Band gap across crystals that contain silicon: searching for a target value

We have 11 crystals that contain silicon and want the one whose band gap is 1.7 eV, give or take 0.2 eV. Each candidate is calculated separately with PBE0 in VASP. The crystal structures were relaxed beforehand with r2SCAN, not with the method used for these values. For each candidate the mean atomic mass is already available:

| candidate | mean atomic mass (u) |
|---|---|
| Ca6SiSnO2 (P4/mmm) | 41.93 |
| TiSi2GeO8 (P-1) | 25.39 |
| Si2GeSnO8 (P-1) | 31.29 |
| CuSiBiS (R3m) | 83.17 |
| SiGeSn2O8 (C2) | 38.84 |
| Si2GeSnO8 (P3m1) | 31.29 |
| HfSi2GeO8 (P-1) | 36.27 |
| ZrSiC2 (P3m1) | 35.83 |
| CuSiAsS (R3m) | 49.65 |
| CdSiSbAs (I2_12_12_1) | 84.29 |
| Hf2TiSiO8 (Pm) | 46.74 |

What helps in picking candidates is that, for crystals that contain silicon, earlier results mostly pair a higher mean atomic mass with a smaller band gap.

1. First up is TiSi2GeO8, with a band gap of 4.3 eV.
2. To bring the value down, the next candidate needs a higher mean atomic mass. That is CuSiAsS, with 49.65 u, which gives 1.7 eV.

So this crystal is the one, found after two runs.